# Searching among crystals of the Cu3Au type that contain rhodium for a chosen linear thermal expansion coefficient at 300 K

The task is to pick out, from 11 crystals of the Cu3Au type that contain rhodium, one that has a linear thermal expansion coefficient at 300 K of 8.32 ×10⁻⁶/K within 0.20 ×10⁻⁶/K. We calculate the linear thermal expansion coefficient at 300 K for a single candidate at a time with PBEsol, run in VASP 6.6.1.

The table below lists the formation energy of all candidates, taken from calculations done earlier.

| candidate | formation energy (eV/atom) |
|---|---|
| Ag3Rh | 0.2360 |
| Au3Rh | 0.1582 |
| HfRh3 | -0.7560 |
| Rh3Ir | -0.0130 |
| RhIr3 | -0.0123 |
| VRh3 | -0.3962 |
| Pt3Rh | -0.0103 |
| PtRh3 | -0.0138 |
| TaRh3 | -0.6203 |
| Cu3Rh | 0.0560 |
| AgRh3 | 0.2975 |

Earlier work on crystals of the Cu3Au type that contain rhodium shows a trend that helps here, since a higher formation energy tends to come with a larger linear thermal expansion coefficient at 300 K. Following this trend, we can pick the next candidate more sensibly.

A first calculation for Cu3Rh gives 11.84 ×10⁻⁶/K.

This is too high, so we next try a crystal with a lower formation energy: VRh3, whose formation energy is -0.3962 eV/atom. It gives 8.20 ×10⁻⁶/K.

So this is the crystal we were looking for, with a result close enough to 8.32 ×10⁻⁶/K. The search took two runs.